To find the biaxial strain in the (10-10) plane at which TaN (P-62m) attains a mean nearest-neighbour distance of 2.070 Å, within 0.001 Å, we performed a series of PBEsol calculations with SIESTA 5.4.2. Since runs are possible only at -1.5, -0.75, 0, +0.75 and +1.5 %, the answer is restricted to these values.

Starting at 0 %, we obtain 2.076 Å. It is known that stretching a crystal usually moves its atoms apart. As the current result was too high, this pointed to -1.5 % as the next setting, and the run there gave 2.064 Å.

Drawing a straight line through the last two points suggests that the target is reached at roughly -0.75 %. At the nearest available setting, -0.75 %, the calculation yields 2.070 Å. This is close enough to the target of 2.070 Å to fall within the tolerance, which ended the search.